## Pressure and the mean nearest-neighbour distance of BaSnO3 (cubic perovskite)

This section records a search for the pressure at which the mean nearest-neighbour distance of BaSnO3 (cubic perovskite) equals 2.2159 Å to within 0.0040 Å. All runs used PBE+D3(BJ)+SOC in SIESTA. The answer has to come from runs at 0, 5, 10 and 20 GPa, as I cannot run at any other setting.

At 0 GPa, the first run gives 2.2643 Å.

So far the value is too high. Since pressure usually brings the atoms closer together, I moved to 10 GPa, which gives 2.2166 Å.

This is within the tolerance, so I ended the search here.